### Screening crystals that contain indium by formation energy

In this exercise, the formation energy of 12 crystals that contain indium is calculated one candidate at a time, using PBE in CP2K, until one comes within 0.0200 eV/atom of -0.1881 eV/atom.

We already know the mean atomic mass of all the candidates. The values are listed below.

| candidate | structure | mean atomic mass (u) |
|---|---|---|
| InFePd6 | P4/mmm | 101.15 |
| ScAlIn2N4 | P2/m | 44.70 |
| Ca4InBi | P4mm | 80.69 |
| AlIn3P2N2 | Cm | 57.68 |
| Zr2InFeCo | Cmmm | 82.41 |
| Sc2GaInN4 | I4/mmm | 41.31 |
| GaInSbAs | P222_1 | 95.31 |
| InAu2 | P6_3/mmc | 169.59 |
| AlGaInAs3 | Imm2 | 72.72 |
| InAgS2 | R-3m | 71.70 |
| Al2In3Sb4N | R3m | 89.95 |
| AlIn2AsP2 | Cm | 65.58 |

Previous work on crystals that contain indium shows that a higher mean atomic mass mostly comes with a higher formation energy, which gives us a sensible order in which to try the candidates.

Our first candidate, Ca4InBi, gives -0.5188 eV/atom. To bring the value up, we pick a crystal with a higher mean atomic mass: GaInSbAs, at 95.31 u. This gives -0.1900 eV/atom. That matches the target of -0.1881 eV/atom within the tolerance, and the search is complete after two runs.